## Screening crystals of space group C2/c by band gap

Which of 10 crystals of space group C2/c has a band gap of 3.484 eV, within 0.200 eV? We calculated the band gap for one candidate at a time with LDA in SIESTA. All structures were relaxed with PBE before these calculations. The mean atomic mass is already known for each candidate:

```
candidate  mean atomic mass (u)
Ni3Pt                      92.8
Li4B2O5                    11.8
Zr2HfCN2                   66.8
Na4B2O5                    17.6
Li5TiP3                    19.5
Li5ZrP3                    24.3
YTaO4                      55.6
Ba2MnO3                    62.9
Li5HfP3                    34.0
Ag3PO4                     52.3
```

Earlier results for crystals of space group C2/c suggest that the band gap is mostly smaller where the mean atomic mass is higher, and the search uses this as a guide. First up is Ni3Pt: its band gap comes out at 0.000 eV. The value is too low, so the next candidate, Li5HfP3, has a lower mean atomic mass (34.0 u). It yields 0.915 eV. Since the value falls short, we chose Li4B2O5, with a lower mean atomic mass of 11.8 u, and obtained 4.758 eV. From the last two runs, a linear estimate points to a mean atomic mass of about 19.2 u. Li5TiP3, with 19.5 u, is closest among the rest and yields 0.579 eV. The last two results, taken on a straight line, point to a mean atomic mass near 14.1 u. Next is Na4B2O5, closest at 17.6 u. It gives 3.487 eV. This is the crystal sought, so the search ends here.